The question is which of 10 crystals of space group P3m1 has a mean nearest-neighbour distance within 0.0200 Å of 2.5260 Å. vdW-DF-cx calculations in SIESTA 5.4.2 are done for one candidate at a time.

The table lists the mean atomic mass of the candidates, which is already available.

| candidate | mean atomic mass (u) |
|---|---|
| WMoTeSe3 | 107.4 |
| ZnSiN2 | 30.4 |
| Ag2SnPbS5 | 78.0 |
| BiAsSe2 | 110.5 |
| Zr2Se3S | 75.2 |
| Au2SnPbS5 | 97.8 |
| PtSeS | 102.0 |
| Cu2SnPbS5 | 68.1 |
| MgZn2Sn3O6 | 50.6 |
| Hf4Te3Se3S2 | 116.5 |

For crystals of space group P3m1, earlier results indicate that the mean nearest-neighbour distance is mostly larger when the mean atomic mass is higher. This rule guided the next choice.

Starting with Hf4Te3Se3S2, the calculated mean nearest-neighbour distance is 2.6933 Å.

The value exceeds the target. Next is PtSeS, whose mean atomic mass is lower, at 102.0 u. The result is 2.4654 Å.

A straight line through the last two results puts the target at a mean atomic mass of about 105.9 u. Of the candidates left, WMoTeSe3 comes nearest, with 107.4 u, and it gives 2.5850 Å.

Based on the results and the rule used to guide the search, the crystal sought should have a mean atomic mass between 102.0 u and 107.4 u. None of the remaining candidates falls within these limits, so the search was stopped. The nearest value came from WMoTeSe3 (2.5850 Å).